**Which of the crystals that contain gallium has the wanted effective hole mass**

Goal: an effective hole mass of 1.7 mₑ, to within 0.1 mₑ. The candidates are 11 crystals that contain gallium. LAK calculations in VASP are run for one at a time. Before these calculations, the crystal structures had been relaxed with another method, PBEsol. Earlier calculations give the minimum direct gap of each candidate. The table lists them.

| candidate | structure | minimum direct gap (eV) |
|---|---|---|
| NbGaC2 | P6_3mc | 0.8 |
| Ga6SbAsP4 | Pm | 1.3 |
| Y6ScGaN8 | P2/m | 0.9 |
| GaCuTe2 | I-42d | 1.0 |
| AlGaAsP | Pmc2_1 | 2.0 |
| AlGa2InO6 | P-3m1 | 3.2 |
| AlGaO3 | Cm | 4.4 |
| AlGa4Sb5 | I-4 | 1.0 |
| YAlGa2N4 | Pm | 2.7 |
| LuGaO3 | P6_3/mmc | 3.9 |
| YGa5N6 | P2/m | 0.8 |

A rule from earlier results applies to crystals that contain gallium. Those with a larger minimum direct gap mostly have a larger effective hole mass. So the minimum direct gap guides the choice.

1. The search begins with AlGaO3. It gives 3.6 mₑ.
2. The value is above the target. Next is AlGaAsP, with a smaller minimum direct gap of 2.0 eV. It gives 0.3 mₑ.
3. A straight line through the last two results puts the target at a minimum direct gap of about 3.0 eV. Of those left, AlGa2InO6 comes nearest, at 3.2 eV. It gives 2.1 mₑ.
4. The linear estimate is a minimum direct gap of about 2.9 eV. Nearest among the rest is YAlGa2N4, with 2.7 eV. Its result is 1.6 mₑ.

This is within the tolerance. It is the crystal we were looking for.